Tuning the lattice parameter a of CuI (zinc blende) through the share of I replaced by Br

The question here is which share of I replaced by Br brings the lattice parameter a of CuI (zinc blende) to 5.6747 Å within 0.0200 Å. It is answered with PBEsol calculations in Quantum ESPRESSO. The choice is limited to 0, 25, 50, 75 and 100 %, because runs were possible only at these settings.

The search begins at 100 %, and the result there is 5.5872 Å. With the first run at the limit of the range and its value too low, only the settings on the far side were left to try. 75 % came next and gave 5.6814 Å.

This is within the tolerance, so the search ended after two runs. If the runs are interpolated, the setting for exactly 5.6747 Å is about 76.8 %.